Calculations with PBEsol in the unnamed code are used to track down the biaxial strain in the (0001) plane at which the volume per atom of Co2Cu4Pt (R3m) comes to 11.856 Å³, allowing a margin of 0.030 Å³. Because runs can only be performed at -3.6, -2.4, -1.2 and 0 %, the question comes down to choosing among these settings.

A first calculation at −3.6 % yields 11.326 Å³.
So far the result is too low. Physics offers a guide here: stretching a crystal usually gives it more volume. Following that hint, the next run uses −2.4 % and yields 11.501 Å³.
A linear estimate from the last two runs points to roughly 0.0 %, so the next run uses the nearest available setting, 0 %, and yields 11.857 Å³.
With that, the target of 11.856 Å³ is met within the tolerance, and three runs turned out to be enough.

Taken together, the calculations described so far appear in the following table in the order in which they were run.

```
strain (%)  volume per atom (Å³)
−3.6                      11.326
−2.4                      11.501
0                         11.857
```